Setting the density of LaGa2Pd (Cmmm) through the strain along [001] under uniaxial stress

Search over strain along [001] under uniaxial stress for LaGa2Pd (Cmmm), target density 7.42 g/cm³ within 0.01 g/cm³, using PBE in Quantum ESPRESSO. Choice of setting is restricted to -3, -2, -1 and 0 %.

The first setting, 0 %, gives 7.36 g/cm³. The result so far is too low, and stretching a crystal usually lowers its density. -1 % is therefore next and gives 7.39 g/cm³. The last two points, joined by a straight line, give about -2.0 %. Closest available is -2 %, giving 7.42 g/cm³. This is within tolerance, and the search ends after three runs.